At which share of Y replaced by Sr does the lattice parameter a of YN (rock salt) reach 4.869 Å, within 0.002 Å? We answer this with PBEsol calculations in the unnamed code. The choice of setting is limited to 0, 3.7, 6.25 and 12.5 %.

We start at 0 %. The result is 4.856 Å. The search started at an end of the range. That result is too low. The remaining settings all lie on one side. We run 3.7 % next and obtain 4.870 Å. The result meets the target of 4.869 Å within the tolerance. The search ends after two runs.